**Search among films with (100) faces for a target net spin moment per atom**

Which of 9 films with (100) faces has a net spin moment per atom of 1.1 μB, within 0.1 μB? The net spin moment per atom is calculated with r2SCAN in the unnamed plane-wave code, one candidate at a time. For each candidate, previous calculations provide the density of states near the Fermi level, as shown below.

| candidate | crystal structure | film | DOS within 0.2 eV of the Fermi level (states/eV per atom) |
|---|---|---|---|
| ScMnGa2Ni4(100) | – | 8 Å, Sc at the surface | 0.550 |
| LiZn2Ru(100) | – | 7 Å, Li at the surface | 0.396 |
| CaRuO3(100) | Pnma | 11.1 Å | 0.199 |
| Zn2CdRu(100) | – | 7 Å, Cd at the surface | 0.365 |
| Fe2Co3Pt(100) | – | 8 Å, Pt at the surface | 0.689 |
| Sr2Fe2Se2OF2(100) | I4/mmm | 8.0 Å | 0.140 |
| TiAl2Cu3(100) | – | 11 Å, Ti at the surface | 0.392 |
| MnGa2Ni4Re(100) | – | 8 Å, Re at the surface | 0.674 |
| Sr2CoCu2S2O2(100) | I4/mmm | 7.6 Å | 0.140 |

For films with (100) faces, previous results indicate that the net spin moment per atom is mostly larger where the density of states near the Fermi level is higher. Candidates are chosen accordingly.

For the first candidate, Sr2CoCu2S2O2(100), the net spin moment per atom is found to be 0.3 μB. This is too low, so a crystal with a higher density of states near the Fermi level is taken next: ScMnGa2Ni4(100), whose density of states near the Fermi level is 0.550 states/eV per atom. It gives 0.6 μB. Since the result is too low, Fe2Co3Pt(100) is chosen next for its higher density of states near the Fermi level of 0.689 states/eV per atom. The result is 2.0 μB. From a straight line through the last two points, a density of states near the Fermi level of about 0.600 states/eV per atom is expected to meet the target. MnGa2Ni4Re(100) comes closest at 0.674 states/eV per atom and gives 0.8 μB. Status: no match. Wanted density of states near the Fermi level: between 0.674 states/eV per atom and 0.689 states/eV per atom, as inferred from the results so far and the search rule. Untried candidates in that range: none. Closest result: MnGa2Ni4Re(100), 0.8 μB.